We look for an estimated Vickers hardness of 4.6 GPa, to within 0.3 GPa, among 16 crystals that contain aluminium, calculating the candidates one by one with PET-MAD-S 1.6 in UPET. From earlier calculations, the formation energy of each candidate is already known, and the table below lists these values.

| candidate | structure | formation energy (eV/atom) |
|---|---|---|
| Al2Ga2SbAs3 | Pmm2 | −0.436 |
| Al2GaIn2P5 | Cm | −0.536 |
| Al2PN | Pmc2_1 | −0.961 |
| Al5GaSb5As | Pmm2 | −0.301 |
| Al2InAsP2 | Cm | −0.580 |
| AlGa5As4P2 | Pmm2 | −0.489 |
| Al2InPN2 | P3m1 | −0.586 |
| Al2Ga2SbAs3 | P3m1 | −0.437 |
| AlGaInSb3 | Cm | −0.235 |
| Al2GaSb2P | Imm2 | −0.328 |
| Al2In8Sb3AsP6 | Pm | −0.307 |
| Al4GaP5 | I-4 | −0.693 |
| AlInAs2 | R3m | −0.473 |
| Al4B2P5N | P1 | −0.558 |
| Al2GaAsN2 | I-4m2 | −0.683 |
| AlGa3PN3 | Cm | −0.599 |

For crystals that contain aluminium, earlier results suggest that the estimated Vickers hardness is mostly lower where the formation energy is higher. We let this guide the search.

For the first candidate, Al2Ga2SbAs3 (P3m1), the calculation gives 5.6 GPa. To bring the result down, we choose Al2GaSb2P, whose formation energy is higher at −0.328 eV/atom. The calculation gives 5.0 GPa. A straight line through the last two results puts the target at a formation energy of about −0.255 eV/atom. Of the candidates left, AlGaInSb3 comes nearest (−0.235 eV/atom), and it gives 3.8 GPa. Drawing a straight line through the last two points, we expect the target at a formation energy of roughly −0.297 eV/atom. Al5GaSb5As, with −0.301 eV/atom, is nearest among those left. Its result is 4.4 GPa. Its value matches the target of 4.6 GPa within the tolerance, so this is the crystal the search was meant to find.